## Crystals of two elements: finding a match for a target volume per atom

Out of 13 crystals of two elements, which one has a volume per atom of 27.9 Å³, within 1.0 Å³? We calculate volume per atom one candidate at a time with PBE in the unnamed code. We start from the mean atomic mass of each candidate, which is already known:

```
candidate           mean atomic mass (u)
AlH (NiAs type)                     14.0
KCl (rock salt)                     37.3
CdCl (P4/mmm)                       73.9
Zr4Ag (P6/mmm)                      94.6
TiAs3 (Cu3Au type)                  68.2
BAs5 (F-43m)                        64.2
Hg2Ge3 (Pm-3m)                     123.8
Be3Tl (P6/mmm)                      57.9
KF (I4/mmm)                         29.0
Mg2S (I4/mcm)                       26.9
ScH2 (P6/mmm)                       15.7
Ru4Sn (P4/mmm)                     104.6
Sr3Ag (Cu3Au type)                  92.7
```

Earlier results for crystals of two elements show that those with a higher mean atomic mass mostly have a larger volume per atom. We can use that to guide the choice.

We begin with AlH and get a volume per atom of 9.6 Å³. This is too low. A crystal with a higher mean atomic mass is next. This is CdCl, with a mean atomic mass of 73.9 u. It gives 27.8 Å³. That matches the target of 27.9 Å³ within the tolerance, so this crystal is the one we wanted.